**Search over share of Sc replaced by Ti for a target distance to the site's neighbours in ScZnSi (P-6m2)**

Calculations with PBE in the unnamed plane-wave code serve to locate the share of Sc replaced by Ti at which ScZnSi (P-6m2) reaches a distance to the site's neighbours of 2.8785 Å, within 0.0004 Å. The available settings were limited to 0, 8.33, 16.67 and 25 %.

Starting at 0 %, the calculation gives 2.9190 Å. With the first setting already at the limit of the range and its result too high, every remaining candidate lies on one side. Next in line is 8.33 %, with a result of 2.8784 Å. This is within the tolerance, and the search ends after two runs.